We now ask at which thickness of a film with (0001) faces the ionisation energy of SnO2 (P3_121) reaches 7.300 eV, to within 0.030 eV, and we answer this with calculations using PBEsol in VASP. We should keep in mind that runs are possible only at 6.3, 8.3, 10.4 and 12.5 Å.

The first run, at 10.4 Å, gives 7.388 eV. The value is above the target, but from one run alone we cannot tell in which direction to go. A second run at 12.5 Å gives 7.301 eV. This meets the target of 7.300 eV within the tolerance, which brings the search to an end.